Fe3NiB2 (Fmm2): setting the formation energy by changing the share of Fe replaced by Co

For Fe3NiB2 (Fmm2), the share of Fe replaced by Co is changed until the formation energy is -0.2879 eV/atom, within 0.0010 eV/atom. All runs are done with PBEsol in GPAW. Only the values 0, 33.3, 66.7 and 100 % can be sampled in the calculations.

The first run, at 0 %, gives -0.3266 eV/atom. Run one used the outermost setting, and the value came out too low. The remaining settings are all on one side. The search moved to 33.3 %. This run gave -0.3074 eV/atom.

From a straight line through the last two points, the target lies at about 67 %. The run at 66.7 % gives -0.2923 eV/atom. The last change helped but fell short. At 100 %, further along, the result is -0.2854 eV/atom. None of the available settings fits. The target of -0.2879 eV/atom lies between the results of the neighbouring settings 66.7 % and 100 %. Neither is close enough. The best is 100 %, which gives -0.2854 eV/atom. By a straight line, the target would be reached at about 88 %.